# Finding the biaxial strain in the (001) plane that gives MgCd2HgSe4 (I-42m) the wanted mean nearest-neighbour distance

I need the biaxial strain in the (001) plane at which MgCd2HgSe4 (I-42m) has a mean nearest-neighbour distance of 2.6172 Å, with a tolerance of 0.0010 Å. To find it I ran PET-MAD-S 1.6 calculations in UPET at several settings. For this check, calculations are possible at -2.4, -1.2, 0, +1.2 and +2.4 % only, and I cannot add intermediate settings.

My first setting was 0 %, which gives 2.6101 Å. The value so far is too low. Since stretching a crystal usually moves its atoms apart, I moved to +2.4 %, which gave 2.6235 Å. From the last two runs, a linear estimate points to about +1.3 %, so I chose +1.2 % as the nearest available setting. It gives 2.6169 Å. That is close enough. The answer is +1.2 %, with 2.6169 Å, found in three runs.